At which pressure does the mean nearest-neighbour distance of RuSi (CsCl type) come to 2.513 Å, within 0.002 Å? This is answered with calculations in UPET 0.3.1, using PET-MAD-S 1.6. We can run calculations at the following settings only: 0, 3, 6 and 12 GPa.

A first calculation at 0 GPa yields 2.524 Å. At this point the value is too high. The relevant fact is that pressure usually brings the atoms closer together. This points to 3 GPa as the next setting. The run gives 2.513 Å. The result falls inside the tolerance. The search is complete.